For ZrHf2Se5S (P3m1), the aim is a density of 6.600 g/cm³, within 0.020 g/cm³. The biaxial strain in the (0001) plane is varied, and each setting is calculated with PBE+D3(BJ) in the unnamed code. Runs can be carried out at -1.6, -0.8, 0, +0.8 and +1.6 %, and at no other setting.

The first setting tried is 0 %. It gives 6.758 g/cm³.

The value so far is too high. It is known that stretching a crystal usually lowers its density. The next run therefore uses +1.6 %, which gives 6.590 g/cm³.

With this value the target is reached within the tolerance. The search is complete.